Using EAM in LAMMPS, we look for the biaxial strain in the (001) plane that brings the volume per atom of Cu2Ag3Au3 (P-4m2) to 15.951 Å³, with a tolerance of 0.020 Å³. The available settings are limited to -3, -1.5, 0, +1.5 and +3 %.

The first calculation is done at +1.5 %. It comes out at 15.849 Å³.

Our current value is too low, and stretching a crystal usually gives it more volume. The search therefore moves to +3 %, which gives 15.940 Å³. This is close enough to the target, and no further runs are needed.